A wanted static permittivity and where to find it among crystals that contain beryllium

Our task is to find, among 13 crystals that contain beryllium, a crystal with a static permittivity of 8.61, within 0.50. Each candidate is calculated in turn with PBE+D3(BJ), using VASP.

The table below gives the minimum direct gap of every candidate, taken from earlier calculations.

```
candidate,structure,minimum direct gap (eV)
BeSnS2,Cm,2.17
BeI2,Ibam,3.99
Be2AsI,P3m1,2.01
BeBrCl,Ima2,5.83
BeBr2,Ibam,5.50
Be2PI,P3m1,2.83
Be4I5Br3,P1,4.38
BeBrCl,Pbam,5.96
BeCl2,CdI2 type,6.28
Be3CS,P3m1,2.12
BeSe,zinc blende,4.50
BeCl2,Ibam,6.81
BeIBr,Ima2,4.51
```

For crystals that contain beryllium, earlier results suggest that the minimum direct gap and the static permittivity tend to move in opposite directions: a larger minimum direct gap mostly comes with a lower static permittivity. This helps us choose among the candidates.

Our first choice is BeIBr, for which we obtain 4.43.

As the last result is too low, we pick BeI2, whose minimum direct gap of 3.99 eV is smaller, and find 4.90.

Since the value is too low, the search turns to a smaller minimum direct gap, choosing Be2PI (2.83 eV). It gives 8.87.

Since this is within the tolerance of the target, this crystal is the one we were looking for.